Finding the right pressure for a target minimum direct gap of Ce3ZrO8 (C2/m)

At what pressure is the minimum direct gap of Ce3ZrO8 (C2/m) equal to 2.173 eV, within 0.010 eV? We settle this with PBEsol calculations in the unnamed code. Keep in mind that the runs are limited to 0, 5, 10 and 20 GPa.

We start at 0 GPa and get 2.049 eV.

We started at the edge of the range and landed too low. From here the search can only go one way, so we try 5 GPa. This gives 2.114 eV.

Drawing a straight line through the last two results, we expect the target at about 9.5 GPa. At 10 GPa, the nearest setting we can use, the result is 2.177 eV.

That is within the tolerance, so the search ends here after three runs.

Putting it all together, the runs appear below in the sequence they were carried out.

<table>
<tr><th>pressure (GPa)</th><th>minimum direct gap (eV)</th></tr>
<tr><td>0</td><td>2.049</td></tr>
<tr><td>5</td><td>2.114</td></tr>
<tr><td>10</td><td>2.177</td></tr>
</table>